This section finds the strain along [1-100] under uniaxial stress at which PdTe2 (CdI2 type) has a transverse strain of −0.572 %, within 0.070 %. The runs use PBEsol in the unnamed code. Values can be obtained at -2, -1, +1 and +2 %, but not in between.

Starting at +1 %, the value is −0.377 %.

The result so far is too high. Since a crystal that is stretched in one direction usually shrinks across it, the next setting is +2 %. It gives −0.746 %. The search ends without a match. +1 % and +2 % are adjacent settings, and their results bracket −0.572 %. Neither is close enough. +2 % comes closest, at −0.746 %. Between the two, a straight line crosses −0.572 % at about +1.5 %.